Finding the strain along [100] under uniaxial stress that gives Al5GaAs6 (Cm) the wanted mean nearest-neighbour distance

For Al5GaAs6 (Cm), I look for the strain along [100] under uniaxial stress that brings the mean nearest-neighbour distance to 2.4766 Å, with a tolerance of 0.0006 Å. Each run is a PBE calculation in GPAW 26.7.0. The settings at which I am able to carry out runs are -2, -1, 0, +1 and +2 %.

The first run, at 0 %, gives 2.4814 Å.

My result is too high at this point. Since stretching a crystal usually moves its atoms apart, the next setting should be -1 %. It gives 2.4767 Å.

This is within the tolerance, so the search ends here.